### Tuning the minimum direct gap of AlN (P-6m2) by number of layers

For AlN (P-6m2) we search for the number of layers that gives a minimum direct gap of 3.459 eV within 0.030 eV. Each run is an rVV10 calculation in Quantum ESPRESSO. Runs are possible only at 1, 2, 3 and 4 layers.

We start at 3 layers and get 3.048 eV. Below target. To learn which way the value moves, we run at 4 layers as well and obtain 2.905 eV. The last step went the wrong way, so we go to the other side, to 2 layers. It gives 3.075 eV. Right direction, too small a step. So we continue to 1 layer and get 3.442 eV. That is within the tolerance, so the search ends here.